Finding the pressure at which GaP (zinc blende) reaches a target volume per atom

The volume per atom of GaP (zinc blende) depends on the pressure. Using PBEsol in ABINIT, we search for the setting that brings it to 19.69 Å³, within 0.02 Å³. Only the settings 0, 0.5, 1 and 2 GPa can be used in the calculations.

Starting at 0 GPa, the value comes out as 20.12 Å³. Because the current value is too high and pressure lowers the volume per atom, the setting is moved accordingly. The run at 0.5 GPa gives 20.01 Å³. From the last two runs, a linear estimate gives about 1.95 GPa. The next run is made at 2 GPa, the setting closest to it, with the result 19.68 Å³. With this value the target of 19.69 Å³ is met within the tolerance, and the search is finished.